Maximum zone-centre phonon frequency without LO shift across crystals that contain yttrium: looking for a match to the target

Among 13 crystals that contain yttrium, the task is to find one with a maximum zone-centre phonon frequency without LO shift of 299 cm⁻¹, within 20 cm⁻¹. Candidates were run with PET-OMat-S in UPET, one by one.

The table lists the bulk modulus of the candidates, as obtained in earlier calculations.

<table>
<tr><th>candidate</th><th>bulk modulus (GPa)</th></tr>
<tr><td>YMg3Si2 (P6/mmm)</td><td>59</td></tr>
<tr><td>YZn (CsCl type)</td><td>55</td></tr>
<tr><td>Y2AlSi2Sn (C2/m)</td><td>75</td></tr>
<tr><td>YTaBe2Si2 (P-3m1)</td><td>133</td></tr>
<tr><td>YGaN2 (P3m1)</td><td>121</td></tr>
<tr><td>YMn2GeC (Cmcm)</td><td>135</td></tr>
<tr><td>YScSi (I4/mmm)</td><td>70</td></tr>
<tr><td>Na5YSe2S2 (P2_1)</td><td>22</td></tr>
<tr><td>Y2ScAl2N5 (C2/m)</td><td>154</td></tr>
<tr><td>CsYV2O6 (P4/mmm)</td><td>161</td></tr>
<tr><td>Y3VO6 (P-62m)</td><td>107</td></tr>
<tr><td>YInAg (I4mm)</td><td>60</td></tr>
<tr><td>Y2MgS4 (P-6m2)</td><td>52</td></tr>
</table>

Within crystals that contain yttrium, the bulk modulus and the maximum zone-centre phonon frequency without LO shift have mostly risen together in earlier results: a higher bulk modulus, a higher maximum zone-centre phonon frequency without LO shift. That helps decide where to look.

A first calculation for YTaBe2Si2 yields a maximum zone-centre phonon frequency without LO shift of 648 cm⁻¹. Above the target, so the search turns to a lower bulk modulus. For YInAg, with a bulk modulus of 60 GPa, the result is 136 cm⁻¹. A straight-line estimate through the last two results lands at a bulk modulus of about 83 GPa. Since Y2AlSi2Sn, at 75 GPa, is closest among the rest, it was run next and gave 301 cm⁻¹. This crystal is the one we were looking for, so the search stops here.